One of 10 crystals that contain nickel is wanted with a density of 5.0 g/cm³, within 0.2 g/cm³. Candidates are calculated one at a time with r2SCAN, using VASP.

The mean atomic mass of all candidates is already available and is shown below.

| candidate | structure | mean atomic mass (u) |
|---|---|---|
| Al3Ni2Pt | Fmm2 | 65.57 |
| CoNi5Ir2Si8 | Pm | 60.09 |
| Co4NiCu2Ir | P2/m | 76.72 |
| Ba2NiMoO6 | Fm-3m | 52.53 |
| NiWPb2O6 | I4/m | 75.29 |
| NiSe | rock salt | 68.83 |
| Ni4Sb3S5 | R3 | 63.36 |
| ZrNiSi2 | Pmn2_1 | 51.52 |
| Fe9Ni | P-6m2 | 56.13 |
| Ni4WMo3S16 | C2 | 50.81 |

The choice is guided by a trend seen in earlier results for crystals that contain nickel: those with a higher mean atomic mass mostly have a higher density as well. For Ni4Sb3S5, the first crystal tried, the result is 6.3 g/cm³. The value lies above the target. A lower mean atomic mass is needed, and CoNi5Ir2Si8, with 60.09 u, gives 8.0 g/cm³. CoNi5Ir2Si8 breaks the rule of thumb by moving away from the target, so more than the mean atomic mass must be at work. The search continues nonetheless. Since the value is above the target, the search moves to a crystal with a lower mean atomic mass, namely Ni4WMo3S16 (50.81 u), which gives 5.1 g/cm³. The result sits close enough to the target to settle the matter, and the search ends with this crystal after three runs.